Among 11 crystals that contain oxygen, one with a band gap of 8.3 eV, within 0.3 eV, is sought. Calculations with r2SCAN50 in VASP 6.6.1 are run one candidate at a time. The structures used here were relaxed with r2SCAN before these calculations were made.

The table below gives the mean atomic mass of each candidate, which is already known.

| candidate | structure | mean atomic mass (u) |
|---|---|---|
| Zr2SiGeO8 | I-4m2 | 34.3 |
| MgCd2O3 | P-3m1 | 49.5 |
| MgZn2O3 | P-3m1 | 33.8 |
| ZrGeO4 | I4_1/amd | 38.0 |
| Bi2TeO6 | Cmce | 71.3 |
| CaMoO4 | I4_1/a | 33.3 |
| ZnMoO4 | I4_1/a | 37.6 |
| Sr2LuFeO6 | Fm-3m | 50.2 |
| MgGeO3 | Cmcm | 29.0 |
| Cu2HgSiO4 | Pmn2_1 | 52.5 |
| ZrSiO4 | I4_1/amd | 30.6 |

Among crystals that contain oxygen, a higher mean atomic mass mostly goes with a smaller band gap. This follows from earlier results and guides the search.

The search begins with Sr2LuFeO6. Its band gap is 3.5 eV. This is under the target. Next is MgGeO3, with a lower mean atomic mass of 29.0 u. The result is 8.4 eV. This crystal meets the target. The search took two runs.